At which pressure does the minimum direct gap of AlGaBN3 (P3m1) come to 3.40 eV, to within 0.02 eV? Calculations with WC in FLEUR are used to find out. Geometry relaxation had been carried out with PBE and was not repeated here. Permitted settings for the runs: 0, 4, 8 and 12 GPa.

Run 1 at 0 GPa gives 3.18 eV. The first run used a setting at one end of the range, and its result was too low. Only settings on one side of it remain, so 8 GPa is run next. It gives 3.41 eV.

This meets the target of 3.40 eV within the tolerance, and the search stops here. For exactly 3.40 eV, interpolation between the runs gives a setting of about 7.65 GPa.